**A screen of crystals of space group P3 for a chosen effective electron mass**

Among 9 crystals of space group P3, we look for one whose effective electron mass comes to 0.477 mₑ, with a tolerance of 0.020 mₑ. We compute the effective electron mass candidate by candidate, using PBE in VASP.

From earlier calculations, I already know the band gap of every candidate:

\begin{tabular}{lr}
\hline
candidate & band gap (eV) \\
\hline
LiAgI2O6 & 2.112 \\
HfSiGe2O8 & 3.568 \\
HfSi2GeO8 & 4.387 \\
K3SO2 & 1.712 \\
Si5SnPbC5 & 1.082 \\
SiGeSn2O8 & 2.534 \\
K3S2O & 1.418 \\
AlGaInB3P3N3 & 0.500 \\
SiGe3O8 & 3.475 \\
\hline
\end{tabular}

The choice follows a trend from earlier results. In crystals of space group P3, the effective electron mass is mostly larger when the band gap is larger. Our first calculation treats AlGaInB3P3N3 and gives an effective electron mass of 0.260 mₑ. This is below the target, so we pick a crystal with a larger band gap next: K3S2O, with a band gap of 1.418 eV. It gives 0.484 mₑ. That is close enough to 0.477 mₑ, and the search ends with this crystal.